Using VASP with PBE, maximum zone-centre phonon frequency without LO shift is calculated candidate by candidate to find which of 8 crystals that contain aluminium reaches 282.5 cm⁻¹ within 30.0 cm⁻¹. For each candidate, the volume per atom from earlier calculations is shown below.

```
candidate           volume per atom (Å³)
LiAlO2 (Cmmm)                     10.711
Al4NiCu (P4/mmm)                  15.791
AlGaB2N4 (P3m1)                    8.567
Al5AsP4 (I-4)                     21.357
NbAlNiCu (P4mm)                   13.668
Al3Ag (Cu3Au type)                16.947
Al5BN6 (R32)                       9.839
Al2GaSb2As (Imm2)                 27.915
```

Within crystals that contain aluminium, previous results link a larger volume per atom mostly to a lower maximum zone-centre phonon frequency without LO shift. The next candidate is chosen with this in mind.

We begin with Al4NiCu, obtaining 359.3 cm⁻¹.

Next is Al3Ag, whose volume per atom of 16.947 Å³ is larger. Its result is 269.2 cm⁻¹.

This crystal is the one sought, and the search ends after two runs.